**Which of the crystals that contain aluminium reaches the wanted estimated Vickers hardness**

The goal is to find, among 12 crystals that contain aluminium, one with an estimated Vickers hardness of 5.9 GPa ± 0.3 GPa. Each candidate is calculated with LDA in CP2K.

Previous calculations provide the formation energy of every candidate, as listed below.

```
candidate,structure,formation energy (eV/atom)
GaAlSb2,Pmn2_1,-0.16
Al3AsP2,P3m1,-0.58
Al3P2N,P3m1,-0.71
Al3AsP2,Imm2,-0.59
AlGa2As2P,P3m1,-0.42
Al4PN3,P-43m,-1.20
Al3P2N,I-4m2,-0.78
Al2Ga2SbAs3,Cmm2,-0.32
AlAs,wurtzite,-0.50
AlIn2AsP2,P3m1,-0.30
AlN,wurtzite,-1.79
GaAlP2,P3m1,-0.52
```

Previous results for crystals that contain aluminium show formation energy and estimated Vickers hardness moving in opposite directions in most cases, with a higher formation energy usually paired with a lower estimated Vickers hardness. This guides the selection.

First, Al3AsP2 (P3m1) is calculated, giving an estimated Vickers hardness of 7.1 GPa. Since the value is too high, we choose AlGa2As2P, whose formation energy is higher at -0.42 eV/atom. The result is 7.2 GPa. AlGa2As2P goes against the rule of thumb: its result is further from the target, so other factors besides the formation energy matter. Since the value is too high, we choose AlIn2AsP2, whose formation energy is higher at -0.30 eV/atom. The result is 5.4 GPa. A linear estimate from the last two results points to a formation energy near -0.33 eV/atom. The closest remaining candidate is Al2Ga2SbAs3, at -0.32 eV/atom, with a result of 6.1 GPa. Al2Ga2SbAs3 meets the target of 5.9 GPa with 6.1 GPa, after four runs.